This entry tracks a search for the biaxial strain in the (110) plane that brings the volume per atom of SrRu2PbO6 (I-42m) to 12.92 Å³, within 0.02 Å³, using MACE-MPA-0 calculations in MACE. Bear in mind that we can only look at -2, -1, 0, +1 and +2 %, since those are the settings for which runs can be done here.

The search begins at 0 %, which gives 12.70 Å³. The value so far is too low. Since stretching a crystal usually gives it more volume, the next setting to try is +2 %, which gives 12.93 Å³. That meets the target within the tolerance, which ends the search after two runs. An interpolation between the runs puts the point where the value equals 12.92 Å³ at about +1.91 %.